## The band gap of crystals that contain gallium: a targeted screening

Among 15 crystals that contain gallium, we seek one whose band gap equals 1.064 eV within 0.200 eV, evaluating the candidates one after another with TASK in VASP 6.6.1. The calculations start from structures that had already been relaxed with r2SCAN.

The mean atomic mass is already known for every candidate and is listed in the table below.

```
candidate    structure  mean atomic mass (u)
AlGaBiAs          P3m1                 95.15
GaIn5N6           P3m1                 60.66
AlGa4In3Sb8         Pm                101.53
GaBSbAs           Pmm2                 69.30
Al2Ga2Sb3P        Cmm2                 73.71
AlGaCu2O4         Imm2                 35.97
Al5Ga3As4N4         Cm                 43.74
Ga2O3             R-3c                 37.49
Al3GaO6             R3                 24.67
Ga2S3             Imm2                 47.13
GaN           wurtzite                 41.87
Ga3InS6             P1                 51.63
Al5GaAs6          P3m1                 54.51
Mn2Ga           I4/mmm                 59.87
NbGaO4            P2/c                 37.77
```

Earlier results for crystals that contain gallium show that those with a higher mean atomic mass mostly have a smaller band gap, and this guided the choice of candidates.

The search starts with Al3GaO6, for which the band gap is 7.002 eV.

The value exceeds the target, so the next candidate has a higher mean atomic mass. This is AlGaBiAs, with 95.15 u, and it gives 0.000 eV.

This is too low, so a crystal with a lower mean atomic mass comes next: Al2Ga2Sb3P, whose mean atomic mass is 73.71 u. It gives 0.961 eV.

Its value matches the target of 1.064 eV within the tolerance, so this crystal is the one the search was looking for.